We look for the strain along [001] under uniaxial stress at which the density of Ta2NbAl9 (Fmmm) reaches 6.084 g/cm³ within 0.005 g/cm³, and answer this with PBE calculations in VASP 6.6.1. The available settings are -0.8, 0, +0.8 and +1.6 %, and no others.

Our first run uses 0 % and returns 6.049 g/cm³. The current result is too low. It is known that stretching a crystal usually lowers its density. The search accordingly steps to −0.8 %, where the value becomes 6.085 g/cm³. With this value inside the tolerance, no further run is needed. Between the runs, the value of exactly 6.084 g/cm³ corresponds to about −0.778 %.